Among 13 crystals that contain germanium, one is sought with a band gap of 2.62 eV, within 0.20 eV. Since each band gap must be calculated with RPBE in GPAW 26.7.0, the candidates are taken one by one. The calculations use structures that had previously been relaxed with PBEsol. The mean atomic mass is already known for each candidate and is listed below.

<table>
<tr><th>candidate</th><th>mean atomic mass (u)</th></tr>
<tr><td>HfSiGeSnO8 (I-4)</td><td>44</td></tr>
<tr><td>SiGeO4 (Pc)</td><td>27</td></tr>
<tr><td>HfTiCu2Ge2 (I4mm)</td><td>83</td></tr>
<tr><td>Hf3Si2GeN8 (Pm)</td><td>55</td></tr>
<tr><td>SiGe4SnN8 (C2/m)</td><td>39</td></tr>
<tr><td>GeSn3 (R3m)</td><td>107</td></tr>
<tr><td>Si10GeSn (Pm)</td><td>39</td></tr>
<tr><td>Ge2SiN4 (Imma)</td><td>33</td></tr>
<tr><td>Sc2GeSnSb2S8 (C222)</td><td>56</td></tr>
<tr><td>Si6GeC (Pm)</td><td>32</td></tr>
<tr><td>Si4Ge2SnC3 (P3m1)</td><td>41</td></tr>
<tr><td>SiGeO4 (C2)</td><td>27</td></tr>
<tr><td>Pd3Pt3Si2Ge (P-6)</td><td>115</td></tr>
</table>

Earlier results for crystals that contain germanium show that those with a higher mean atomic mass mostly have a smaller band gap. This guides the choice of the next candidate.

1. For SiGe4SnN8, taken first, the result is 1.53 eV.
2. Since the value lies below the target, SiGeO4 (Pc) follows, with its lower mean atomic mass of 27 u. It yields 4.39 eV.
3. According to a straight line through the last two points, the target lies at a mean atomic mass of about 34 u. The remaining candidate closest to this is Ge2SiN4 (33 u), giving 2.52 eV.

This agrees with the target of 2.62 eV within the tolerance, which identifies the crystal sought after three runs.